**Search among crystals that contain zirconium for a crystal with a prescribed formation energy**

Calculations with VASP 6.6.1 at the PBE level were carried out candidate by candidate to find which of 12 crystals that contain zirconium has a formation energy of -0.51 eV/atom within 0.10 eV/atom. For each candidate, the table below gives the volume per atom obtained in earlier calculations.

| candidate | volume per atom (Å³) |
|---|---|
| Zr4Co4Bi3Sb (P-43m) | 19.78 |
| Zr8CdCoPd2 (P4/mmm) | 20.42 |
| Zr2NiAs2 (P6_3/mmc) | 17.70 |
| ZrCoSi (Pnma) | 14.83 |
| ZrTe (Pnma) | 24.74 |
| ZrTiGe2O6 (Amm2) | 13.82 |
| ZrHfTi2O8 (P-4m2) | 10.78 |
| ZrTi3S6O2 (Amm2) | 18.16 |
| Zr2Mo2Si3Ge (Pm) | 17.00 |
| ZrSi2Ge3 (P3m1) | 24.16 |
| ZrGe2Sn (P-4m2) | 30.04 |
| ZrCr6Al4Ga2 (Immm) | 14.42 |

For crystals that contain zirconium, earlier results indicate that the formation energy is mostly higher where the volume per atom is larger. We use this to guide the choice.

We began with Zr8CdCoPd2, whose formation energy comes out as -0.32 eV/atom.

Being too high, this led us to a candidate with a smaller volume per atom, namely Zr4Co4Bi3Sb (19.78 Å³), for which the calculation gives -0.52 eV/atom.

With this result, the search has found the crystal it was looking for, after two runs.